Target for this search: a formation energy of -0.756 eV/atom, within 0.100 eV/atom, among 13 crystals of space group C2/m. Candidates are calculated in turn with PBE in CP2K. Earlier calculations already provide mean nearest-neighbour distance for all candidates, summarised in this table.

| candidate | mean nearest-neighbour distance (Å) |
|---|---|
| MgV2O6 | 1.75 |
| Nb2V2WMo | 2.73 |
| Zr4HfNb2N7 | 2.25 |
| Sr4NbAsO8 | 2.17 |
| Ta2VMoC4 | 2.16 |
| K2LaAlTe4 | 3.12 |
| CsAuBr3 | 2.80 |
| ZrHfTi2N4 | 2.18 |
| BaNi2As2 | 2.58 |
| TiIr3O8 | 1.98 |
| SiGePb2 | 2.64 |
| Si2GeSnO8 | 1.84 |
| ZrHfCo4Si4 | 2.37 |

Guiding the choice is a rule from earlier results for crystals of space group C2/m: a larger mean nearest-neighbour distance mostly comes with a higher formation energy.

1. The first candidate is ZrHfTi2N4, with a formation energy of -1.813 eV/atom.
2. The value lies below the target. A candidate with a larger mean nearest-neighbour distance is needed. SiGePb2, at 2.64 Å, gives 0.258 eV/atom.
3. From the last two results, a straight line points to a mean nearest-neighbour distance of about 2.41 Å. Closest to that is ZrHfCo4Si4, with 2.37 Å, which gives -0.739 eV/atom.

The search is complete after three runs, since this crystal meets the target.